We search 11 crystals that contain oxygen for a minimum direct gap of 0.7 eV, within 0.1 eV. Each candidate is calculated in turn with PBEsol in VASP.

Earlier calculations give the formation energy for each candidate. These values are listed below.

```
candidate,formation energy (eV/atom)
K2NbBiO6 (R3),-1.904
Sr2LaNbO6 (Fm-3m),-2.998
BaSrMgTeO6 (F-43m),-2.425
Mg5ZnO6 (Cmmm),-2.588
BaLaScO4 (I4mm),-3.314
SrZrTiPbO6 (Pmm2),-2.903
MgZnO2 (I4_1/amd),-2.111
MgZr2PbO6 (R3m),-2.716
LiZr2BiO6 (C2/m),-2.567
SrZnO2 (Pnma),-2.178
Zn3Sn2O5 (R3m),-1.258
```

For crystals that contain oxygen, a higher formation energy mostly goes with a smaller minimum direct gap. The choice of candidate follows this. The first candidate is SrZnO2. Its minimum direct gap comes out at 2.2 eV. To bring the value down, a crystal with a higher formation energy is chosen. This is Zn3Sn2O5 (-1.258 eV/atom), which gives 0.7 eV. This crystal matches the target. No further candidates are needed.